Target: volume per atom of MgZn2O3 (R3) equal to 12.011 Å³ ± 0.010 Å³, varying the biaxial strain in the (0001) plane. Method: PBEsol, run in VASP. Calculations are available only at the following settings: 0, +0.8, +1.6 and +2.4 %.

Run 1: at 0 %, result 11.857 Å³.

The setting +0.8 % is chosen next, since the value so far is too low and stretching a crystal usually gives it more volume. The calculation at +0.8 % gives 11.940 Å³.

From the last two runs a linear estimate gives about +1.48 %, so the next run is at +1.6 %, the nearest setting to it. It returns 12.012 Å³.

The tolerance is met, and no further runs are needed. The search took three runs.